At which biaxial strain in the (100) plane does the volume per atom of FeNi2 (Cmmm) reach 10.95 Å³, within 0.01 Å³? Calculations with PET-OMat-S in UPET answer this. Only the settings -1.5, -0.75, 0, +0.75 and +1.5 % are available for runs.

The first run, at 0 %, gives 11.09 Å³. The current result is too high. Because stretching a crystal usually gives it more volume, the search turned to -0.75 %, which gave 11.03 Å³. The last two runs define a straight line. It meets the target near -1.75 %. The nearest setting we can use is -1.5 %, which gives 10.95 Å³. This meets the target of 10.95 Å³ within the tolerance. The search ends after three runs.